Tuning the minimum direct gap of RbF (rock salt) by strain along [001] under uniaxial stress

The strain along [001] under uniaxial stress is sought at which the minimum direct gap of RbF (rock salt) comes to 5.65 eV, within 0.01 eV. The minimum direct gap is calculated with PBEsol in VASP 6.6.1. Given: calculations can be carried out at -1, 0, +1 and +2 % and at no intermediate or further setting.

The first run is at 0 % and gives 5.73 eV. The result exceeds the target. To find the direction, a second run is made at +1 %, giving 5.69 eV.

By a straight line through the last two points, the target lies at about +2.0 %. Next run at +2 %, the nearest possible setting, gives 5.65 eV. 5.65 eV at +2 % is within the tolerance. Search finished after three runs.

Each run described above appears below, listed in the order it was made.

| strain (%) | minimum direct gap (eV) |
|---|---|
| 0 | 5.73 |
| 1 | 5.69 |
| 2 | 5.65 |